# Candidates from films that contain scandium with a required surface energy

We look for a crystal among 15 films that contain scandium whose surface energy is 1.711 J/m², to within 0.060 J/m². Each candidate is calculated in turn with PET-MAD-S 1.6, using UPET 0.3.1. The following table lists the mean nearest-neighbour distance of each candidate, taken from earlier calculations.

```
candidate         crystal structure    film  mean nearest-neighbour distance (Å)
ScAuSi(11-20)                 P-6m2   6.3 Å                                2.610
YSc2In2N5(010)                 Imm2   4.6 Å                                2.252
ScCd(110)                 CsCl type  12.3 Å                                3.035
ScInN2(11-20)                  P3m1   3.5 Å                                2.025
Sc3In(111)               Cu3Au type   5.2 Å                                3.095
ScCu2N2Cl(11-20)              P-6m2   4.8 Å                                1.987
Sc2GaInN4(010)               P2_1/m   4.7 Å                                1.991
ScTaO4(001)                    P2/c  10.2 Å                                1.926
Sc2AlGaN4(11-20)               P3m1   5.0 Å                                1.921
Sc4AlN5(110)                 I4/mmm   4.5 Å                                2.063
ScBi(110)                 rock salt  14.7 Å                                2.966
Mg3Sc(111)               Cu3Au type   5.2 Å                                2.987
La3ScIn2(10-10)               P-3m1   4.8 Å                                3.212
Sc5GeTe4(110)                  I4/m  12.9 Å                                2.763
Sc2InN3(100)                   C2/m   4.7 Å                                2.197
```

Among films that contain scandium, a larger mean nearest-neighbour distance has mostly gone together with a lower surface energy in earlier results. The search uses this as a guide.

The search begins with ScBi(110). Its calculated surface energy is 0.995 J/m².

That is below the target, so we choose YSc2In2N5(010), whose mean nearest-neighbour distance of 2.252 Å is smaller. It gives 1.086 J/m².

This is too low, so a crystal with a smaller mean nearest-neighbour distance is next: Sc2AlGaN4(11-20), whose mean nearest-neighbour distance is 1.921 Å. It gives 1.733 J/m².

This crystal therefore meets the requirement, which completes the search.